Finding the strain along [11-20] under uniaxial stress that gives Sr2HN (R-3m) a chosen volume per atom

The strain along [11-20] under uniaxial stress is varied until the volume per atom of Sr2HN (R-3m) comes to 18.995 Å³, within 0.020 Å³. The runs use SevenNet-0+D3(BJ) in SevenNet 0.13.0. Runs can only be done at -1.2, 0, +1.2 and +2.4 %.

The search starts at 0 %. The result is 19.100 Å³. So far the result is too high. It is known that stretching a crystal usually gives it more volume. This points to −1.2 % as the next setting, which gives 18.986 Å³. That lies within the tolerance around the target of 18.995 Å³. The search stops here.